Screening of crystals of space group I-4m2 for a specified maximum zone-centre phonon frequency without LO shift

The task is to find which of 13 crystals of space group I-4m2 has a maximum zone-centre phonon frequency without LO shift of 324 cm⁻¹, to within 10 cm⁻¹. The maximum zone-centre phonon frequency without LO shift is calculated for one candidate at a time with MACE-MPA-0 in MACE. Previous calculations provide the bulk modulus for each candidate, as follows.

```
candidate   bulk modulus (GPa)
GaIn2Sb3                 43.69
VMnN                     92.38
Ta2Mo2CN                222.85
HfCoPdSi2               187.32
Zn2CuO3                 119.76
ZrNiRuSi2               196.23
AlGa2As3                 70.85
ZrNiPtSi2               178.33
Si4Pb                    63.00
HfNbGe2O8               199.08
Al3Ga4As6P               74.24
MgAl2Ga                  58.38
TiMnN                    94.38
```

The selection draws on earlier results for crystals of space group I-4m2, in which a higher bulk modulus has mostly been accompanied by a higher maximum zone-centre phonon frequency without LO shift. First candidate: Zn2CuO3, giving a maximum zone-centre phonon frequency without LO shift of 473 cm⁻¹. Since the value is too high, the search moves to a lower bulk modulus and takes Si4Pb (63.00 GPa), which yields 398 cm⁻¹. The value exceeds the target. We therefore moved to GaIn2Sb3, whose bulk modulus is lower at 43.69 GPa, and obtained 188 cm⁻¹. The straight line through the two latest results meets the target at a bulk modulus of about 56.20 GPa. Among the remaining crystals MgAl2Ga, with 58.38 GPa, is closest, and its result is 238 cm⁻¹. Search closed after four runs. On the results to date and the rule used to guide the search, the required crystal should have a bulk modulus between 58.38 GPa and 63.00 GPa. None of the candidates not yet tried falls within that range. The nearest result was that of Si4Pb, at 398 cm⁻¹.